The band gap of Zn4CdTe5 (Cm) should come to 1.48 eV, within 0.04 eV. The question is which share of Zn replaced by Mg achieves this, and PBEsol calculations in VASP 6.6.1 settle it. Runs were possible at a fixed set of values, namely 0, 12.5, 62.5, 87.5 and 100 %.

At 0 %, the first calculation yields 0.89 eV. Starting at one end of the range gave a value below the target. The search can now only go in one direction. It continues with 62.5 %. The result there is 1.30 eV. The last two runs define a straight line. It hits the target at roughly 90 %. At 87.5 %, the nearest setting, the value is 1.48 eV. That is within the tolerance, so the search ends here.